## Determination of the pressure at which AlB2P3 (Cmcm) attains a target mean nearest-neighbour distance

It was to be determined at which pressure the mean nearest-neighbour distance of AlB2P3 (Cmcm) comes to 1.912 Å within 0.001 Å. Calculations were performed with VASP at the rev-vdW-DF2 level. For this search, computations are limited to the settings 0, 1.5, 3 and 6 GPa.

Initially, 0 GPa was used, and 1.919 Å was obtained. So far the result is too high. It is known that pressure usually brings the atoms closer together. Accordingly, 1.5 GPa is chosen as the next setting, and 1.912 Å is obtained. The tolerance is met, and the search is concluded with two runs in total.